The goal is an effective hole mass of 0.395 mₑ for GaN (wurtzite), within 0.004 mₑ. We change the biaxial strain in the (11-20) plane and calculate the effective hole mass with LDA, using Quantum ESPRESSO. Only the settings 0, +1.2, +2.4 and +3.6 % can be used for the runs.

We start at 0 %. The result is 0.481 mₑ. The first setting was at the edge of the range. Its result is too high. The remaining settings all lie on one side of it. Next comes +2.4 %, which gives 0.424 mₑ. We draw a straight line through the last two results. It meets the target at about +3.6 %. We run at +3.6 %, the closest setting we have, and get 0.395 mₑ. This is close enough to 0.395 mₑ. We stop after three runs.